Using LDA in Quantum ESPRESSO, the volume per atom of 10 crystals of space group Pm-3m that contain carbon is calculated one candidate at a time until one lies within 0.500 Å³ of 10.752 Å³. The mean atomic mass of each candidate is already known and is listed below.

| candidate | mean atomic mass (u) |
|---|---|
| Zr4C3N | 51.9 |
| Sc3InC | 52.3 |
| Zr4CN3 | 52.4 |
| Hf4CN3 | 96.0 |
| Ti3CdC | 53.6 |
| Sc3PbC | 70.8 |
| Ti4C3N | 30.2 |
| Y3SnC | 79.5 |
| MgNi3C | 42.5 |
| Y3PbC | 97.2 |

Since earlier results for crystals of space group Pm-3m that contain carbon mostly pair a higher mean atomic mass with a larger volume per atom, the candidates are chosen accordingly.

A first calculation for Ti3CdC gives 14.283 Å³. The value is too high, so we turn to MgNi3C, whose mean atomic mass is lower at 42.5 u. Its result is 10.419 Å³. The crystal matches the target value 10.752 Å³ within the tolerance, which ends the search.